For WP2 (Cmc2_1), runs with PET-OMAD-S in UPET 0.3.1 were used to locate the biaxial strain in the (001) plane that gives a minimum optical phonon frequency of 154.03 cm⁻¹ ± 0.70 cm⁻¹. Results exist for the settings -2, -1, 0, +1 and +2 % only. Intermediate settings were not computed.

At 0 %, the initial calculation yields 149.66 cm⁻¹. The value is too low, and a single point does not indicate the direction of change. A second run at -2 % gives 156.49 cm⁻¹. A linear estimate from the last two results places the target near -1.3 %. The closest setting, -1 %, gives 153.95 cm⁻¹. The result is close enough to 154.03 cm⁻¹, so no further runs are needed. The search took three runs.